This section describes a search for the biaxial strain in the (10-10) plane at which the calculated volume per atom of InN (wurtzite) equals 15.501 Å³ within 0.040 Å³. All runs used PBE+D3(BJ) as implemented in VASP. Runs are available at -4.5, -3, -1.5 and 0 % and at no other settings.

At -4.5 %, the calculated value is 14.983 Å³. The current value is too low. As stretching a crystal usually gives it more volume, the appropriate next setting is -1.5 %, and this yields 15.496 Å³. With the target of 15.501 Å³ now matched within the tolerance, the search ends after two runs.